The task is to find the pressure at which MgTiO3 (R-3) has a band gap of 3.664 eV, to within 0.004 eV. The band gap is calculated with PBE in FLEUR MaX-R8.1. These calculations use structures that had already been relaxed with PBEsol. Keep in mind that the crystal can be computed at 0, 2.5, 5 and 10 GPa only.

The first run, at 0 GPa, gives 3.639 eV. Next comes 2.5 GPa, which gives 3.664 eV. It is chosen because the first run, made at the extreme setting, gave a value that was too low, so only settings on the opposite side are left to try. That result is close enough to 3.664 eV, and the search stops after two runs.